Using mBJ in VASP 6.6.1, we go through 11 crystals that contain silicon one by one, looking for a band gap of 5.95 eV within 0.20 eV. We took structures that had already been relaxed with r2SCAN. The table below lists the mean atomic mass of each candidate, which is already known.

```
candidate	mean atomic mass (u)
ZnAg2SiS4 (Pc)	54.7
Si2SnCO8 (Imm2)	26.2
Si3N4 (P6_3/m)	20.0
SiGe2 (Imma)	57.8
Mg2TiSiO6 (Cm)	22.1
TiSi3O8 (Pmmm)	21.7
SnSiO4 (I4_1md)	35.1
Zr2HfSiO8 (C222)	43.1
HfSiO4 (P2)	45.1
Si5Sn (P2_1/m)	43.2
SiO2 (C2/c)	20.0
```

Past results for crystals that contain silicon point the way: a higher mean atomic mass has mostly come with a smaller band gap, and the choice follows from that.

The search begins with ZnAg2SiS4. Its band gap is 2.95 eV.

That is too low, so a crystal with a lower mean atomic mass is next: SnSiO4, whose mean atomic mass is 35.1 u. It gives 4.24 eV.

Too low a value calls for a lower mean atomic mass. The candidate Mg2TiSiO6, with 22.1 u, is calculated next and gives 4.41 eV.

Below the target. Si3N4 has a lower mean atomic mass, 20.0 u, and gives 5.81 eV.

That fits the target of 5.95 eV, so this crystal is the answer.